## Finding the thickness of a film with (100) faces that gives TaVN2 (Imm2) a chosen work function

Calculations with PBE in SIESTA 5.4.2 are used to find out at which thickness of a film with (100) faces the work function of TaVN2 (Imm2) equals 3.853 eV, within 0.002 eV. Only the following settings are available for runs: 4.3, 5.7, 7.1 and 8.5 Å.

We begin at 4.3 Å and obtain 3.618 eV. An initial calculation at the limit of the range gave a value below the target. Only settings in one direction are therefore left, and 7.1 Å follows with 3.852 eV. That is within the tolerance, and the search is complete.